### Finding the biaxial strain in the (100) plane that gives HfWO5 (C2) a wanted density

The task: find the biaxial strain in the (100) plane at which HfWO5 (C2) has a density of 7.89 g/cm³, to within 0.02 g/cm³. Each run is a MACE-MPA-0 calculation in MACE. The choice is limited to 0, +1.2, +2.4 and +3.6 %, the only settings at which runs can be made.

At 0 %, the first result is 8.30 g/cm³.

The current value is too high. Since stretching a crystal usually lowers its density, we choose +1.2 %, and the result is 8.16 g/cm³.

Draw a straight line through the last two results: it hits the target near +3.5 %. The nearest setting we can use is +3.6 %, and it gives 7.89 g/cm³.

The result is within the tolerance, so no more runs are needed. The search took three runs.

The following table summarises each run in the order of calculation.

| strain (%) | density (g/cm³) |
|---|---|
| 0 | 8.30 |
| 1.2 | 8.16 |
| 3.6 | 7.89 |